Using PBE in VASP, we calculate the band gap of 11 films that contain scandium one by one until a value of 0.85 eV, within 0.07 eV, is found. Earlier calculations give the mean nearest-neighbour distance for every candidate, as listed in the following table.

<table>
<tr><th>candidate</th><th>crystal structure</th><th>film</th><th>mean nearest-neighbour distance (Å)</th></tr>
<tr><td>ScTi2Ni3(100)</td><td>–</td><td>8 Å, Sc at the surface</td><td>2.51</td></tr>
<tr><td>LuScBiSb(11-20)</td><td>R3m</td><td>4.3 Å</td><td>2.87</td></tr>
<tr><td>ScGaInN3(100)</td><td>P2_1/m</td><td>11.1 Å</td><td>2.11</td></tr>
<tr><td>Sc2AlN3(001)</td><td>C2/m</td><td>17.7 Å</td><td>2.09</td></tr>
<tr><td>ScNi2Si2(100)</td><td>I4/mmm</td><td>3.8 Å</td><td>2.31</td></tr>
<tr><td>ScAlGaN3(010)</td><td>Imm2</td><td>4.4 Å</td><td>2.08</td></tr>
<tr><td>ScTaRu2Si2(100)</td><td>Pmn2_1</td><td>4.0 Å</td><td>2.47</td></tr>
<tr><td>ScAsO4(110)</td><td>I4_1/amd</td><td>7.2 Å</td><td>1.79</td></tr>
<tr><td>ScGaN2(010)</td><td>Pmmn</td><td>4.5 Å</td><td>2.14</td></tr>
<tr><td>ScZrRu2(110)</td><td>–</td><td>9 Å, Zr at the surface</td><td>2.73</td></tr>
<tr><td>Sc4InN5(110)</td><td>I4/mmm</td><td>4.6 Å</td><td>2.16</td></tr>
</table>

The choice of candidates follows a trend from earlier results for films that contain scandium: a larger mean nearest-neighbour distance mostly comes with a smaller band gap.

ScGaN2(010) is calculated first and gives a band gap of 1.79 eV.

This is above the target, so a crystal with a larger mean nearest-neighbour distance is next: ScTaRu2Si2(100), with 2.47 Å. It gives 0.00 eV.

A straight line through the last two results puts the target at a mean nearest-neighbour distance of about 2.31 Å. Of the remaining candidates, ScNi2Si2(100) comes nearest (2.31 Å), and it gives 0.00 eV.

Being below the target, the result calls for a smaller mean nearest-neighbour distance. The next candidate, Sc4InN5(110) at 2.16 Å, gives 0.99 eV.

No untried candidate has a mean nearest-neighbour distance in the interval from 2.16 Å to 2.31 Å, which is where the results and the search rule locate the wanted crystal. The search therefore stops here. The nearest result was that of Sc4InN5(110), 0.99 eV.